Tuning the mean nearest-neighbour distance of Zn2CdHgS4 (Cm) by biaxial strain in the (010) plane

The biaxial strain in the (010) plane at which Zn2CdHgS4 (Cm) has a mean nearest-neighbour distance of 2.3550 Å (tolerance 0.0020 Å) is determined from a series of r2SCAN calculations with VASP. Calculations are available only at -3.6, -2.4, -1.2 and 0 %.

At 0 %, the calculation yields 2.3861 Å.
The result is too high. The next setting, −2.4 %, was taken on the side indicated by the fact that stretching a crystal usually moves its atoms apart. It gave 2.3631 Å.
A straight line through the last two results puts the target near −3.2 %. At −3.6 %, the nearest setting available, the value is 2.3550 Å.
This meets the target within the tolerance. No further runs were made.